**Exercise: adjusting the thickness of a film with (100) faces to set the mean nearest-neighbour distance of SiO2 (P4_2/mnm)**

Using SIESTA with optB88-vdW, we search for the thickness of a film with (100) faces at which the mean nearest-neighbour distance of SiO2 (P4_2/mnm) equals 1.762 Å within 0.002 Å. The runs are restricted to 4.2, 6.4, 8.5 and 10.6 Å, and no other settings can be used.

A first run at 4.2 Å yields 1.718 Å. At the extreme setting the value is too low. With no setting further out to try, the search has to continue on the opposite side, and 8.5 Å is the next candidate. Its result is 1.755 Å. We are getting closer but have not yet reached the target. A run further on, at 10.6 Å, gives 1.761 Å. This result is close enough to the target, so no further runs are needed.